Which of 12 crystals that contain yttrium reaches a band gap of 4.34 eV, within 0.20 eV, is settled by calculation. With PBE in GPAW, the candidates are treated one at a time. Before any calculation, we have the mean atomic mass of each candidate, as listed below.

```
candidate            mean atomic mass (u)
YAlO3 (P3m1)                         32.8
YSc2AlN4 (C2/m)                      32.7
YBi2ClO4 (P4/mmm)                    75.8
Y2Si2O7 (Fd-3m)                      31.5
YScO3 (Pnma)                         36.4
Y2Pt2BiSb (R3m)                     149.8
YAg2P2 (I4/mmm)                      73.3
La5Y3H8O8 (P-4m2)                    45.7
Y2SeO2 (I4/mmm)                      57.8
Y3C2I (P-3m1)                        69.6
CeYCu4Si2Ge2 (P4mm)                  68.5
YGa2 (P6/mmm)                        76.1
```

For crystals that contain yttrium, previous results indicate that the mean atomic mass and the band gap tend to move in opposite directions, those with a higher mean atomic mass mostly having a smaller band gap. We use this to pick candidates.

Starting with Y2SeO2, we find a band gap of 2.12 eV. The value falls short, so we pick Y2Si2O7, whose mean atomic mass is lower at 31.5 u. It yields 4.99 eV. A straight line through the last two results puts the target at a mean atomic mass of about 37.5 u. Of the remaining candidates, YScO3 comes nearest, at 36.4 u, and it gives 4.47 eV. This crystal satisfies the search, which ends here after three runs.